### Control of the density of ScN (rock salt) by way of the strain along [110] under uniaxial stress

The task is to determine the strain along [110] under uniaxial stress that brings the density of ScN (rock salt) to 4.29 g/cm³ ± 0.01 g/cm³, by calculations with PET-MAD-S 1.6 in UPET. Calculations are available only at -2.4, -1.2, 0, +1.2 and +2.4 %.

Run one is made at 0 % and gives 4.36 g/cm³. The current result is too high, and stretching a crystal usually lowers its density. This points to +2.4 % as the next setting. The run there gives 4.29 g/cm³. The target was 4.29 g/cm³. This result is within the tolerance, so no further run is needed.